We have been determining, by calculation with GFN1-xTB in tblite, which pressure gives AlP (wurtzite) a mean nearest-neighbour distance of 2.4013 Å to within 0.0008 Å. Our runs are restricted to 0, 0.5, 1 and 1.5 GPa, which means any answer must come from among these points.

A first run at 0 GPa yielded 2.4067 Å. Since pressure usually brings the atoms closer together, and the value found so far was too high, the search shifted to 0.5 GPa, where the result was 2.4010 Å. This lies within the tolerance, so the search ended here after two runs.